## Which strain along [001] under uniaxial stress sets the volume per atom of TaVSe4 (Cmmm) to a given value

Target: volume per atom of TaVSe4 (Cmmm) equal to 22.99 Å³ within 0.01 Å³, varying strain along [001] under uniaxial stress. Method PBE, code GPAW. Only -1.5, -0.75, 0, +0.75 and +1.5 % can be run, and nothing in between.

I began at 0 % and got 22.85 Å³.

The value so far is too low. Since stretching a crystal usually gives it more volume, the next setting to try is +1.5 %, which gives 22.99 Å³.

That is close enough to 22.99 Å³ to be within the tolerance, so no further runs are needed.